WSeS (Cm): adjusting share of W replaced by Nb to reach a chosen lattice parameter b

This section searches for the share of W replaced by Nb that brings the lattice parameter b of WSeS (Cm) to 3.2570 Å, within 0.0080 Å. All runs use PBE+D3(BJ) in VASP. Only the settings 0, 25, 50, 75 and 100 % are open to us for calculations.

At 75 %, our first run yields 3.3255 Å. We are above the target but cannot yet tell which way to go, so we run at 25 % as well. This gives 3.2550 Å. Since the value is within the tolerance, the search ends. An interpolation between the runs gives about 26.4 % as the setting for exactly 3.2570 Å.